Calculations with PET-OMAD-S in UPET were run to find the shear strain between [1-100] and [0001] that brings the mean nearest-neighbour distance of ZrHfC2 (R-3m) to 2.2660 Å, within 0.0020 Å. At present, runs can be set up at 0, +1.5, +3 and +4.5 % only.

The search begins at 0 %, which gives 2.3145 Å.

A value that is too high, from a first run at an extreme setting, leaves settings on one side only. Next in line was +3 %, which gave 2.2822 Å.

The last two runs, joined by a straight line, point to about +4.5 %. Taking the nearest setting, +4.5 %, gives 2.2660 Å.

This lies within the tolerance, and the search ends here.

All runs described above are listed below in the order in which they were made.

| strain (%) | mean nearest-neighbour distance (Å) |
|---|---|
| 0 | 2.3145 |
| 3 | 2.2822 |
| 4.5 | 2.2660 |